We want to find the strain along [010] under uniaxial stress that brings the minimum direct gap of ZrSn3S8 (C2/m) to 2.11 eV, with a tolerance of 0.01 eV, using PBE0@PBE calculations in GPAW. We start from structures that had already been relaxed with PBE+D3(BJ). Runs are available only at -0.5, 0, +0.5 and +1 %, and no intermediate settings may be used.

We begin at 0 % and obtain 2.23 eV.

We are above the target and do not yet know the direction to move in, so we calculate at -0.5 % as well and get 2.29 eV.

The straight line through the two latest runs meets the target at about +1.00 %. Taking the nearest available setting, +1 %, we find 2.11 eV.

That is close enough to 2.11 eV to meet the tolerance, and the search is therefore finished.